The question was at which share of V replaced by Ta the volume per atom of V (bcc) would come to 17.66 Å³, with a tolerance of 0.20 Å³. Calculations with PBEsol in VASP were used to answer it. The available settings were 0, 25, 50, 75 and 100 %, and no runs were made at other values.

At 25 %, the first calculation gave 14.20 Å³. This came out too low, but one run alone did not show the direction, so a second run followed at 0 %, giving 12.96 Å³. From the last two runs, a linear estimate placed the target near 95 %. We used the closest available setting, 100 %, and obtained 17.68 Å³. The value fell within the tolerance around the target of 17.66 Å³, which ended the search.

All runs made so far are collected in the following table in the order they were carried out.

```
share replaced (%)  volume per atom (Å³)
25                                 14.20
0                                  12.96
100                                17.68
```